The aim of this search is to find the strain along [001] under uniaxial stress at which the minimum direct gap of MgGeO3 (Pnma) reaches 3.34 eV, within 0.02 eV. The question is answered with PBE calculations in Quantum ESPRESSO. The crystal structures were not relaxed with the method used for the properties but, in a preceding step, with PBEsol. Runs can be carried out only at -3, -1.5, 0, +1.5 and +3 %, so the answer has to be found among these settings.

Starting at 0 %, the calculation returns 3.17 eV. This falls short of the target. To learn which way the setting has to go, a second run is made at -3 %, giving 3.35 eV. This is close enough to the target to end the search, which took two runs in total. If the results are interpolated, the setting for exactly 3.34 eV comes out at roughly -2.83 %.